This entry searches 10 crystals of space group P-4m2 for a minimum optical phonon frequency of 44.05 cm⁻¹, within 1.00 cm⁻¹. Each candidate is calculated in turn with WC in SIESTA.

The bulk moduli of the candidates come from earlier calculations. They are as follows.

| candidate | bulk modulus (GPa) |
|---|---|
| In4Sb3P | 47 |
| Ga3CuP2Te2 | 67 |
| AlInSbP | 60 |
| In2SbP | 52 |
| Ga3CuP2Se2 | 76 |
| HgCdSe2 | 54 |
| ZnCdO2 | 127 |
| TlCuTe2 | 44 |
| CuInS2 | 74 |
| LiAgSnSb2 | 48 |

For crystals of space group P-4m2, the bulk modulus and the minimum optical phonon frequency mostly rise together. Earlier results show this. The choice of the next candidate follows it. The first run is for HgCdSe2. Its minimum optical phonon frequency is 25.72 cm⁻¹. The result is below the target. The next candidate should have a higher bulk modulus. CuInS2, at 74 GPa, gives 64.66 cm⁻¹. By a straight line through the last two results, the target lies at a bulk modulus of about 63 GPa. Among those not yet calculated, AlInSbP is closest, with 60 GPa. Its result is 44.48 cm⁻¹. This crystal is the one sought. The search ends.